Runs at different values of the biaxial strain in the (001) plane were performed with r2SCAN in VASP in order to bring the density of Zr2HfTiO8 (C222) to 5.500 g/cm³, within 0.006 g/cm³. The set of settings for which runs are possible is limited to 0, +1, +2 and +3 %.

At +3 %, a value of 5.384 g/cm³ is obtained.

Because stretching a crystal usually lowers its density, and the current value is too low, the search was moved to +2 %. There, 5.422 g/cm³ was obtained.

A linear estimate from the last two runs places the target at about -0.1 %. The calculation is therefore performed at 0 %, the closest available setting, and yields 5.502 g/cm³.

The result therefore agrees with the target of 5.500 g/cm³ within the tolerance, so no further runs were made. In total, three runs were required.